The question: which of 9 crystals that contain calcium has a degree of spin polarisation near the Fermi level of 48.18 %, within 2.00 %? The degree of spin polarisation near the Fermi level is calculated with r2SCAN+rVV10 in VASP, for one candidate at a time. Before these calculations, each crystal structure had been relaxed with PBEsol. We start from the mean atomic mass, which is known for all candidates:

| candidate | mean atomic mass (u) |
|---|---|
| CaMnSi (P4/nmm) | 41.03 |
| Ca2FeMoSi2 (P-4m2) | 48.02 |
| SrCaMn2O5 (Pmmm) | 35.29 |
| CaNdV2O5 (P4/mmm) | 40.69 |
| Ca2TiRuO6 (P4/mmm) | 32.51 |
| Ca2TiFeO6 (P4/mmm) | 27.99 |
| SrCaCr2O5 (Pmmm) | 34.63 |
| SrCaCo2O5 (Pmmm) | 36.17 |
| CaNi5 (P6/mmm) | 55.59 |

We use a rule from earlier results for crystals that contain calcium. A higher mean atomic mass usually comes with a lower degree of spin polarisation near the Fermi level. This guides the choice. The first candidate is Ca2FeMoSi2. Its degree of spin polarisation near the Fermi level comes out at 40.33 %. The result is below the target. We move to CaMnSi, with a lower mean atomic mass of 41.03 u. Its result is 47.00 %. The search ends here. This crystal is the one.